Finding the thickness of a film with (11-20) faces that gives MgZnO2 (P3m1) a chosen mean nearest-neighbour distance

The aim is to find the thickness of a film with (11-20) faces that brings the mean nearest-neighbour distance of MgZnO2 (P3m1) to 1.9074 Å, to within 0.0002 Å. Calculations use PET-OMAD-S in UPET 0.3.1. Only the settings 4.9, 6.5, 8.2 and 9.8 Å are available for runs.

We start at 6.5 Å and obtain 1.9080 Å. Too high so far. To find the right direction, a second run at 4.9 Å is made, giving 1.9074 Å. This lies within the tolerance of the target, so the search ends after two runs.